Target shear modulus: candidates from crystals of space group P-4m2

Aim: find among 11 crystals of space group P-4m2 one whose shear modulus is 17 GPa, within 3 GPa. Candidates are run one by one with PET-OMAD-S in UPET.

Earlier calculations give the following values of volume per atom for the candidates.

\begin{tabular}{lr}
\hline
candidate & volume per atom (Å³) \\
\hline
Li2Zn2AsP & 16.05 \\
GaBN2 & 8.36 \\
Al2SbP & 24.43 \\
MgZnSe2 & 24.22 \\
Mg2NiAgSb2 & 20.24 \\
GaInP2 & 22.67 \\
ZnHgSe2 & 25.37 \\
SiSnC2 & 12.88 \\
Nb5VAs2 & 15.96 \\
Ga2AsP & 21.37 \\
LaY3Al8 & 20.24 \\
\hline
\end{tabular}

Previous results suggest that, for crystals of space group P-4m2, the shear modulus is mostly lower where the volume per atom is larger. Candidates are picked with this in mind.

The calculation for LaY3Al8, the first candidate, gives 50 GPa. Since that is too high, MgZnSe2 is run next for its larger volume per atom (24.22 Å³). It gives 19 GPa. This is within tolerance, so the answer is MgZnSe2, with 19 GPa against a target of 17 GPa. In all, two runs were needed.